**Adjusting the pressure to reach a wanted density in WS2 (R3m)**

Problem: at which pressure does the density of WS2 (R3m) reach 7.916 g/cm³, within 0.030 g/cm³? We answer this with calculations using PBE+D3(BJ) in GPAW 26.7.0. Only the settings 0, 1.5, 3 and 4.5 GPa are available for the calculations.

Step 1: run at 1.5 GPa. The value is 8.122 g/cm³.
The value so far is too high. We know that pressure raises the density. This tells us which side to search. The next setting is 0 GPa, and it gives 7.910 g/cm³.
The tolerance is met. The search took two runs.
If we interpolate between the runs, the exact value 7.916 g/cm³ lies at roughly 0.04 GPa.